# Search over the pressure for a specified volume per atom in MgSc2GeO6 (P2_1/c)

Target: a volume per atom of 9.95 Å³ for MgSc2GeO6 (P2_1/c), within 0.03 Å³. The setting varied is pressure, and each run is carried out with r2SCAN in the unnamed code. Runs are possible at 0, 5, 10 and 15 GPa and at no other setting.

The search begins with a run at 15 GPa. The result is 9.30 Å³. Because pressure lowers the volume per atom and the current value is too low, the workflow selects 5 GPa as the next setting. It returns 9.72 Å³. A straight line through the last two runs reaches the target at about −0.5 GPa. The nearest available setting is 0 GPa, which gives 9.97 Å³. The result is close enough to 9.95 Å³, and the search stops here after three runs.